Matching a required heat capacity at 300 K within crystals that contain calcium

Using r2SCAN in VASP, we calculate the heat capacity at 300 K of 11 crystals that contain calcium in sequence until one reaches 23.9 J/(K·mol of atoms) within 0.1 J/(K·mol of atoms).

Below, each candidate is given with its mean nearest-neighbour distance from prior calculations.

```
candidate  structure  mean nearest-neighbour distance (Å)
Ca3PbF8        Pm-3m                               2.3968
CaCl2           Pbcn                               2.7347
CaF2            Pnma                               2.3175
Ca2CuO3         Immm                               2.0529
CaPbF4        P4/mmm                               2.4231
CaH2            Pnma                               2.2897
CaCd3F8        Pm-3m                               2.3448
CaCl2           Pnnm                               2.7451
CaF2        fluorite                               2.3605
CaCdF4        P4/mmm                               2.3494
CaSi2         P4_332                               2.6053
```

Guided by earlier results for crystals that contain calcium, in which the heat capacity at 300 K is mostly higher where the mean nearest-neighbour distance is larger, the search proceeds accordingly. The first candidate is CaCdF4, with a heat capacity at 300 K of 22.6 J/(K·mol of atoms). Since the value lies below the target, we choose CaPbF4, a crystal with a larger mean nearest-neighbour distance (2.4231 Å). It returns 23.5 J/(K·mol of atoms). The result falls short of the target. We turn to CaSi2, whose mean nearest-neighbour distance is larger at 2.6053 Å, and obtain 22.4 J/(K·mol of atoms). Contrary to the expected trend, CaSi2 moves the result away from the target. The mean nearest-neighbour distance is clearly not the whole story. To raise the result, the search moves to a larger mean nearest-neighbour distance with CaCl2 (Pbcn) (2.7347 Å), which gives 23.8 J/(K·mol of atoms). This is the crystal sought, and the search ends after four runs.